Selecting from films with (110) faces by ionisation energy

This workflow searches 11 films with (110) faces for one whose ionisation energy equals 4.864 eV to within 0.100 eV, calculating candidates one after another with PBEsol in VASP. The table below lists the mean nearest-neighbour distance of each candidate, as known from earlier calculations.

\begin{tabular}{lrrr}
\hline
candidate & crystal structure & film & mean nearest-neighbour distance (Å) \\
\hline
TiSnS4(110) & Imma & 5.0 Å & 2.343 \\
Ga2SbAs(110) & – & 9 Å, As at the surface & 2.524 \\
Mg4ZnO5(110) & I4/mmm & 6.3 Å & 2.096 \\
TiCoBi(110) & half-Heusler & 6.3 Å & 2.471 \\
SnO2(110) & I4\_1/amd & 5.7 Å & 1.976 \\
IrSnO4(110) & I4\_1md & 9.3 Å & 1.972 \\
SrSnS2(110) & – & 8 Å, Sn at the surface & 2.766 \\
MgCdS2(110) & P4/mmm & 10.6 Å & 2.595 \\
In5Bi2Sb3(110) & – & 12 Å, Bi at the surface & 2.823 \\
ZnO(110) & rock salt & 6.0 Å & 2.007 \\
In2Si2O7(110) & C2/m & 15.6 Å & 1.726 \\
\hline
\end{tabular}

For films with (110) faces, a larger mean nearest-neighbour distance has mostly been found together with a lower ionisation energy in earlier results. The search uses this to decide which candidate to calculate next. For In5Bi2Sb3(110), the first crystal calculated, the ionisation energy is 4.174 eV. With the last result too low, MgCdS2(110) is chosen next for its smaller mean nearest-neighbour distance of 2.595 Å. Its calculation gives 4.897 eV. The result matches the target of 4.864 eV within the tolerance, so the search stops with this crystal.